Using PBEsol in Quantum ESPRESSO 7.5, we look for the pressure that brings the Debye temperature of K2Te (antifluorite) to 141.1 K, within 1.0 K. Calculations are available at 0, 1.5, 3 and 4.5 GPa and at no other settings.

We start at 0 GPa. This gives 154.3 K. The first run used a setting at one end of the range, and its value came out too high. Only settings on one side remain, so the next run uses 3 GPa. It gives 140.7 K. With this result close enough to 141.1 K, the search ends after two runs. For exactly 141.1 K, interpolation between the runs gives a setting of about 2.91 GPa.